The question was which of 11 films that contain indium comes to a surface energy of 0.29 J/m², within 0.04 J/m². I calculated the surface energy one candidate at a time with PBE in VASP. From earlier calculations, the mean nearest-neighbour distance of each candidate is already known, as the table below shows.

| candidate | crystal structure | film | mean nearest-neighbour distance (Å) |
|---|---|---|---|
| ZnAlInS4(11-20) | R3m | 4.0 Å | 2.350 |
| Al2In3SbAs4(11-20) | R3m | 6.5 Å | 2.580 |
| Al2InAs2P(100) | Imm2 | 6.1 Å | 2.462 |
| GaInN2(010) | Cm | 6.8 Å | 1.966 |
| GaInSb2(11-20) | P3m1 | 4.5 Å | 2.691 |
| AlGaIn2N4(11-20) | P3m1 | 5.1 Å | 1.937 |
| Sc2Al2InN5(110) | C2/m | 8.8 Å | 1.976 |
| AlIn4As3P2(11-20) | R3m | 4.2 Å | 2.506 |
| In2SbP(11-20) | R3m | 6.7 Å | 2.644 |
| AlIn2P3(11-20) | P3m1 | 8.2 Å | 2.451 |
| InSb(10-10) | wurtzite | 8.1 Å | 2.834 |

Earlier results for films that contain indium show that those with a larger mean nearest-neighbour distance mostly have a lower surface energy, and I used this to guide the choice. For GaInN2(010), the first one I calculated, the result was 1.29 J/m². To bring the value down, the next candidate needed a larger mean nearest-neighbour distance, so I took AlIn4As3P2(11-20) (2.506 Å), which gave 0.39 J/m². A linear estimate from the last two results gives a mean nearest-neighbour distance of roughly 2.566 Å, so I took Al2In3SbAs4(11-20), the nearest of those left at 2.580 Å, and got 0.47 J/m². The rule of thumb failed for Al2In3SbAs4(11-20), whose result lay further from the target, so the mean nearest-neighbour distance alone does not settle it. The search continued from that point. Being too high, the result pointed to a crystal with a larger mean nearest-neighbour distance. That was GaInSb2(11-20), at 2.691 Å, with a result of 0.28 J/m². That matches 0.29 J/m², so this crystal is the one the search was after.